Calculations with PBE in Quantum ESPRESSO 7.5 are used to find the strain along [001] under uniaxial stress at which TiSi (Pnma) attains a volume per atom of 15.00 Å³, to within 0.01 Å³. Calculations are available only at the settings 0, +1, +2 and +3 %.

At 0 %, the initial run gives 14.91 Å³. Physical reasoning fixes the next step. The present value is too low, and stretching a crystal usually gives it more volume, so the search continues with +1 %, giving 15.00 Å³. With the result inside the tolerance, the search is complete after two runs.